Point defects in crystals that contain zinc screened for a target change in volume per atom

From a set of 11 point defects in crystals that contain zinc, a crystal with a change in volume per atom of −1.2 % (tolerance 0.1 %) is sought. The calculations are carried out with SevenNet-l3i5+D3(BJ) in SevenNet 0.13.0, for one candidate at a time. The table below shows the distance to the site's neighbours of each candidate, as obtained in earlier calculations.

| candidate | crystal structure | defect | mean distance to neighbours (Å) |
|---|---|---|---|
| MgZnSe2 | Cm | Al-doped, +0.8% biaxial strain in the (10-10) plane, cell of 32 atoms | 2.4449 |
| Zn2CuAs2O8 | P-1 | Ge-doped, cell of 26 atoms | 1.7774 |
| HfZn2O4 | spinel | Sc-doped, cell of 28 atoms | 2.0005 |
| Mg3ZnTe4 | P-43m | I-doped, cell of 32 atoms | 2.9833 |
| ZnCdO2 | P3m1 | 11.1% In | 2.0739 |
| Zn5SeS4 | R3m | 25% Cl | 2.5132 |
| MgZn3O4 | I-42m | Ga-doped, cell of 32 atoms | 1.8922 |
| MgZn2CdS4 | Amm2 | Bi-doped, cell of 32 atoms | 2.7258 |
| ZnCd3S4 | P3m1 | Ga-doped, −2.4% biaxial strain in the (0001) plane, cell of 32 atoms | 2.3297 |
| Zn2SeS | P-4m2 | Sb-doped, +3% biaxial strain in the (001) plane, cell of 32 atoms | 2.5412 |
| ZnBeO2 | I-42d | Al-doped, cell of 32 atoms | 1.8305 |

In earlier results for point defects in crystals that contain zinc, those with a larger distance to the site's neighbours have, for the most part, a larger change in volume per atom. The selection of candidates takes this into account.

For the first candidate, ZnCdO2 with 11.1% In, the calculation yields −0.4 %.

With the value too high, Al-doped ZnBeO2 is chosen next for its smaller distance to the site's neighbours of 1.8305 Å. The calculation returns −1.3 %.

With this result inside the tolerance, the crystal sought has been found after two runs.